The volume per atom of CaF2 (fluorite) as a function of pressure

This section determines the pressure at which CaF2 (fluorite) attains a volume per atom of 12.1 Å³, within 0.2 Å³, using PBE calculations carried out in the unnamed code. Calculations are available at -2, -1, 0, 7, 15, 30, 50 and 75 GPa and at no other settings.

We begin at 0 GPa, where the calculation yields 13.9 Å³. So far the result is too high. It is known that pressure lowers the volume per atom, and this points the search toward 7 GPa. The value there is 12.9 Å³.

Drawing a straight line through the two latest points, one expects the target at roughly 12.6 GPa. At 15 GPa, the nearest setting available, the calculation gives 12.1 Å³. With this result inside the tolerance, the search stops here, having taken three runs.